**Searching crystals that contain oxygen for a chosen electronic permittivity**

Among 10 crystals that contain oxygen, we calculate the electronic permittivity of one candidate at a time with LDA in VASP, looking for one within 0.08 of 5.50.

We can start from earlier results, which give the following values of band gap for the candidates.

```
candidate  structure  band gap (eV)
SnSiO3          Amm2           0.85
TiO2          P3_121           3.42
ZrTiPb2O6       I4mm           2.08
SiGeSn2O8       Immm           1.70
BeO         P4_2/mnm           7.38
AlGaO3           R3c           4.17
LaScAl2O6        R32           3.75
Zr2GeSnO8       Immm           1.84
Sc2Ti2O7        C2/m           3.62
Mg3ZnO4       P4/mmm           2.80
```

Past results for crystals that contain oxygen point the way, since a larger band gap in these crystals has mostly come with a lower electronic permittivity.

Our first calculation, for Mg3ZnO4, gives 3.57. Since the value falls short, we look for a smaller band gap and choose SnSiO3, with 0.85 eV. Its result is 5.55. This crystal fits the target of 5.50, and the search ends here.